# Finding the biaxial strain in the (001) plane that gives Ga2PN (P4/mmm) a chosen density

At which biaxial strain in the (001) plane does the density of Ga2PN (P4/mmm) come to 5.677 g/cm³, within 0.020 g/cm³? I answered this with calculations using HSE06 in the unnamed plane-wave code. Only -2.4, -1.2, 0, +1.2 and +2.4 % can be used as settings.

A first run at 0 % results in 5.782 g/cm³. The value so far is too high. Since stretching a crystal usually lowers its density, I moved to +1.2 %, which gave 5.688 g/cm³. This is within the tolerance of the target, so I stopped the search here.